For Sn2TeSe (single layer), the question is which biaxial strain in its plane brings the band gap to 0.664 eV within 0.020 eV. Calculations with PBEsol in PySCF were used to find out. All structures had first been relaxed with HSE06, and these relaxed structures were then used for the calculations. In practice, runs were possible at the following settings and no others: -1, 0, +1 and +2 %.

The search began with a run at 0 %, giving 0.827 eV.

The result is too high, and a second point is needed to know which way to go. At -1 % the value is 0.664 eV. Since this is within the tolerance, the search stopped at this point, having taken two runs.